Which of 9 films with (11-20) faces has an ionisation energy of 4.576 eV, within 0.040 eV? To find out, we run PBE+D3(BJ) calculations in CP2K 2026.2, one candidate per run. Just so it's clear where the structures come from, they had been relaxed with LDA beforehand, not with the method used for these values. Earlier calculations have the band gap for all the candidates, listed below.

<table>
<tr><th>candidate</th><th>crystal structure</th><th>film</th><th>band gap (eV)</th></tr>
<tr><td>Al4C3(11-20)</td><td>R-3m</td><td>8.3 Å</td><td>0.9</td></tr>
<tr><td>GaInSb2(11-20)</td><td>R3m</td><td>8.9 Å</td><td>0.7</td></tr>
<tr><td>La2AlGaO6(11-20)</td><td>R-3</td><td>8.1 Å</td><td>3.3</td></tr>
<tr><td>Cd2TeS(11-20)</td><td>P3m1</td><td>6.5 Å</td><td>1.9</td></tr>
<tr><td>ZnSiN2(11-20)</td><td>R3m</td><td>6.1 Å</td><td>1.5</td></tr>
<tr><td>ZnTe(11-20)</td><td>wurtzite</td><td>6.4 Å</td><td>1.9</td></tr>
<tr><td>Hg2TeSe(11-20)</td><td>P3m1</td><td>6.6 Å</td><td>1.1</td></tr>
<tr><td>Hg3TeS2(11-20)</td><td>P3m1</td><td>8.5 Å</td><td>0.7</td></tr>
<tr><td>LiBSe2(11-20)</td><td>P3m1</td><td>7.0 Å</td><td>1.3</td></tr>
</table>

Earlier results for films with (11-20) faces show that those with a larger band gap mostly have a higher ionisation energy, so we use that to choose.

The first candidate is Al4C3(11-20), and it gives 4.633 eV.

That is too high, so a crystal with a smaller band gap comes next: GaInSb2(11-20), with a band gap of 0.7 eV. It gives 4.559 eV.

So the search is over, since this crystal is the one being looked for.